Setting the mean nearest-neighbour distance of ZrTi2N3 (Immm) by adjusting the strain along [010] under uniaxial stress

We look for the strain along [010] under uniaxial stress that brings the mean nearest-neighbour distance of ZrTi2N3 (Immm) to 2.143 Å, allowing a deviation of 0.001 Å. Each run uses PBE in VASP. Runs are possible at -3, -2, -1 and 0 % and at no other setting.

A first run is made at -1 %, and it gives 2.137 Å. The value so far is too low. Since stretching a crystal usually moves its atoms apart, the next setting to try is 0 %, which gives 2.143 Å. This meets the target: at 0 % we obtain 2.143 Å, after two runs in total.